For TaAlRu2 (Heusler), I searched for the pressure that gives a minimum optical phonon frequency of 191 cm⁻¹ within 1 cm⁻¹, using calculations with PBE in Quantum ESPRESSO. My calculations are limited to the settings 0, 5, 10 and 15 GPa.

The first calculation was at 0 GPa, and the result was 169 cm⁻¹. The starting setting was already at the limit of the range, and the value was too low, so only one direction was left to search. The run with 10 GPa gave 184 cm⁻¹. From a linear estimate based on the last two runs, the target should be at about 14.7 GPa. I ran the closest available setting, 15 GPa, and got 191 cm⁻¹. The result is within the tolerance, which ended the search after three runs.